**A scan over the strain along [001] under uniaxial stress to reach a wanted volume per atom for ZrHf5CN5 (Cm)**

The question here is at which strain along [001] under uniaxial stress the volume per atom of ZrHf5CN5 (Cm) reaches 11.618 Å³, within 0.007 Å³. We answer it with PBEsol calculations in the unnamed plane-wave code. Runs can be done at -2.4, -1.6, -0.8 and 0 %, but not at any setting in between or beyond.

Our starting point is −1.6 %, which gives 11.532 Å³. The current result is too low. Given that stretching a crystal usually gives it more volume, the setting 0 % is the sensible next step, and it yields 11.620 Å³.

This lies within the tolerance, and we stop here after two runs. For exactly 11.618 Å³, interpolation between the runs gives a setting of about −0.036 %.